We search 12 crystals of three elements for a minimum direct gap of 2.13 eV, within 0.10 eV. Candidates are calculated one by one with B3LYP in VASP 6.6.1. PBE+D3(BJ) was used for the relaxation that preceded these calculations.

The table gives the known mean atomic mass of each candidate.

<table>
<tr><th>candidate</th><th>structure</th><th>mean atomic mass (u)</th></tr>
<tr><td>ZrSeS</td><td>P-3m1</td><td>67.42</td></tr>
<tr><td>Ga4Se3S</td><td>P3m1</td><td>68.48</td></tr>
<tr><td>MgTiO3</td><td>P4mm</td><td>24.03</td></tr>
<tr><td>MgGeO3</td><td>P4mm</td><td>28.99</td></tr>
<tr><td>HfSeS</td><td>P-3m1</td><td>96.51</td></tr>
<tr><td>MgZrO3</td><td>P4mm</td><td>32.71</td></tr>
<tr><td>Bi6TeSe5</td><td>P3m1</td><td>148.03</td></tr>
<tr><td>CuSbSe2</td><td>Pnma</td><td>85.81</td></tr>
<tr><td>MgHfO3</td><td>P4mm</td><td>50.16</td></tr>
<tr><td>Sn5Se7S3</td><td>Cm</td><td>82.84</td></tr>
<tr><td>W2TeS3</td><td>Imm2</td><td>98.58</td></tr>
<tr><td>Zr2SeS3</td><td>P3m1</td><td>59.60</td></tr>
</table>

Earlier results on crystals of three elements show mean atomic mass and minimum direct gap moving in opposite directions in most cases. So a higher mean atomic mass points to a smaller minimum direct gap.

MgTiO3 is tried first. Its minimum direct gap is 5.22 eV.

We need to come down, so we choose HfSeS, whose mean atomic mass is higher, at 96.51 u. This gives 2.09 eV.

That matches the target of 2.13 eV. The search ends here.